Calculations with PBE in VASP 6.6.1 are used to find the share of Sn replaced by Pb at which the mean nearest-neighbour distance of SnTe (rock salt) is 3.244 Å, within 0.004 Å. The set of settings at which runs are possible is limited to 0, 25, 50, 75 and 100 %.

The first run, at 0 %, gives 3.204 Å. The search began at an extreme of the available settings. The value obtained there was too low, which leaves only settings on one side. Of these, 50 % is taken next and gives 3.246 Å. With this result inside the tolerance, the search ends. Interpolation between the runs places the setting for exactly 3.244 Å at about 47.6 %.